Tuning the volume per atom of FeRuBi2O6 (R3) through the strain along [0001] under uniaxial stress

This section asks which strain along [0001] under uniaxial stress gives FeRuBi2O6 (R3) a volume per atom of 12.940 Å³, within 0.010 Å³. Each run is a PBE calculation in VASP. Runs can be carried out at -1.6, -0.8, 0, +0.8 and +1.6 % but not in between or beyond these settings.

At +0.8 %, the starting point, the result is 12.906 Å³.
So far the value is too low. Since stretching a crystal usually gives it more volume, the next run moves to the side that this points to, with +1.6 %, and gives 12.960 Å³.
No available setting works here. The neighbouring settings +0.8 % and +1.6 % bracket the target of 12.940 Å³, yet both miss it by more than the tolerance. The closest result comes from +1.6 %, at 12.960 Å³. Drawing a straight line between the two results puts the target at roughly +1.30 %.